# A chosen minimum direct gap sought among crystals of space group I4_1/amd

Sought among 11 crystals of space group I4_1/amd: a minimum direct gap of 1.89 eV, within 0.20 eV. Candidates are calculated one at a time with LDA in GPAW. Structures were relaxed beforehand with r2SCAN. Already known mean atomic mass per candidate:

| candidate | mean atomic mass (u) |
|---|---|
| MgHfN2 | 57.7 |
| LiInSe2 | 69.9 |
| BaAu2O2 | 112.7 |
| YPO4 | 30.6 |
| BaAg2O2 | 77.0 |
| ScPO4 | 23.3 |
| LiInO2 | 38.4 |
| LuVO4 | 48.3 |
| AuF | 108.0 |
| AuCl | 116.2 |
| HfO2 | 70.2 |

For crystals of space group I4_1/amd, earlier results link a higher mean atomic mass mostly to a smaller minimum direct gap. The choice of candidates follows this.

Candidate 1 is AuCl, with a minimum direct gap of 1.63 eV. Since the target is undershot, the next candidate is BaAu2O2, whose mean atomic mass is lower at 112.7 u, and it returns 1.51 eV. Contrary to the rule of thumb, BaAu2O2 moved the result away from the target. Something besides mean atomic mass matters here. The search goes on. Since the result falls short, the next pick has a lower mean atomic mass: AuF at 108.0 u, yielding 0.39 eV. The result for AuF runs against the rule of thumb, showing that more than mean atomic mass matters. The search continues. Since the result falls short, the next pick has a lower mean atomic mass: BaAg2O2 at 77.0 u, yielding 1.76 eV. Close enough to 1.89 eV, so this is the crystal sought.